For Nb2Mo2CN3 (P3m1), the task is to find the strain along [0001] under uniaxial stress at which the transverse strain equals 0.329 % to within 0.060 %. The runs below are PBEsol calculations done in VASP. Calculations are available at -2.4, -1.2, +1.2 and +2.4 % and at no other settings.

As a starting point, we take -2.4 %. The result is 0.691 %.

To correct a value that is too high, we use the fact that a crystal that is stretched in one direction usually shrinks across it. This leads to -1.2 %, and the run gives 0.341 %. This meets the tolerance, and the search finishes.